Aim: a crystal among 9 crystals that contain germanium with a density of states near the Fermi level of 0.343 states/eV per atom, within 0.008 states/eV per atom. Method: PBE in CP2K 2026.2, one candidate at a time. The geometries had been relaxed with rVV10 before I ran these calculations. Known beforehand is the mean atomic mass of each candidate, as listed here:

| candidate | structure | mean atomic mass (u) |
|---|---|---|
| CuGeSe2 | P4mm | 73.53 |
| GeS | NiAs type | 52.34 |
| HfSi3Ge2C2 | P3m1 | 54.00 |
| GePb2C2 | R3m | 102.21 |
| CdGeSe3 | R3m | 84.39 |
| ZrSi3Ge2C2 | P3m1 | 43.10 |
| TaSi3Ge2C2 | P3m1 | 54.31 |
| Si3Ge2PbC2 | P3m1 | 57.59 |
| Si3Ge2SnC2 | P3m1 | 46.53 |

For crystals that contain germanium, earlier results show the mean atomic mass and the density of states near the Fermi level mostly rising together: a higher mean atomic mass, a higher density of states near the Fermi level. I choose the candidates with this in mind. Run 1: Si3Ge2PbC2, with a density of states near the Fermi level of 0.174 states/eV per atom. The value is below the target. I move to CdGeSe3, whose mean atomic mass is higher (84.39 u), and obtain 0.614 states/eV per atom. Drawing a straight line through the last two results gives a mean atomic mass of about 67.88 u for the target. Of those left, CuGeSe2 is closest, at 73.53 u. The result is 0.339 states/eV per atom. That matches the target of 0.343 states/eV per atom within the tolerance, and I stop after three runs.